Calculations with VASP 6.6.1 at the r2SCAN level are employed to determine the pressure at which the mean nearest-neighbour distance of NiRuSi2 (P4/mmm) equals 2.4508 Å within 0.0010 Å. Only the settings 0, 1.5, 3 and 6 GPa are accessible to the calculations, which restricts the comparison to these points.

The search begins at 0 GPa, where the result is 2.4539 Å. The result so far was too high, and since pressure usually brings the atoms closer together, the next run used 3 GPa, which gave 2.4441 Å. Drawing a straight line through the last two points suggests roughly 0.9 GPa, so the run is made at the nearest setting, 1.5 GPa, which yields 2.4489 Å. No available setting satisfies the target of 2.4508 Å. The results for the adjacent settings 0 GPa and 1.5 GPa lie on either side of it without coming within the tolerance, and the nearer of them, 1.5 GPa, gives 2.4489 Å. Interpolating linearly between the two suggests that the target would be reached at about 0.9 GPa.